Among 9 crystals of space group F-43m that contain nitrogen, I searched for one whose mean nearest-neighbour distance equals 2.0212 Å to within 0.0100 Å, using PET-OMat-S calculations in UPET, one candidate at a time.

Each candidate's mean atomic mass is known in advance, as shown in the table below.

\begin{tabular}{lr}
\hline
candidate & mean atomic mass (u) \\
\hline
Hf5SiN8 & 73.76 \\
Hf5SnN8 & 80.23 \\
Ge5SnN8 & 42.42 \\
GeSn5N8 & 55.59 \\
Zr5SiN8 & 42.59 \\
Zr5SnN8 & 49.06 \\
SiGe5N8 & 35.95 \\
CaMgAgN & 46.57 \\
Al6GaBN8 & 22.16 \\
\hline
\end{tabular}

For crystals of space group F-43m that contain nitrogen, earlier calculations show that the mean nearest-neighbour distance mostly rises with the mean atomic mass: a higher mean atomic mass usually comes with a larger mean nearest-neighbour distance. This guided my choice.

1. Starting with GeSn5N8, I obtain 2.0771 Å.
2. Because this is too high, I picked Zr5SnN8 next, with a lower mean atomic mass (49.06 u). The calculation yields 2.1440 Å.
3. The result for Zr5SnN8 moved away from the target, contrary to the rule of thumb, so the mean atomic mass is clearly not the only factor. I continued the search from here. Since the result exceeds the target, the next candidate has a lower mean atomic mass. I took Ge5SnN8 (42.42 u) and obtained 1.9841 Å.
4. A straight line through the last two results puts the target at a mean atomic mass of about 43.96 u. Of the remaining candidates, Zr5SiN8 comes nearest (42.59 u), and it gives 2.0257 Å.

This crystal is therefore the one I was looking for.